At which biaxial strain in the (0001) plane does the mean nearest-neighbour distance of SiO2 (P6_322) reach 1.6469 Å, within 0.0007 Å? We answer this with Tersoff calculations in LAMMPS. Runs are restricted to -1.2, 0, +1.2 and +2.4 %, and no other settings can be requested.

At 0 %, the calculation gives 1.6383 Å. The value so far is too low. Since stretching a crystal usually moves its atoms apart, the next setting is +1.2 %, which gives 1.6428 Å. A straight line through the two latest runs hits the target near +2.3 %, so the next run is at +2.4 %. It gives 1.6473 Å. This matches the target of 1.6469 Å within tolerance. The search stops after three runs.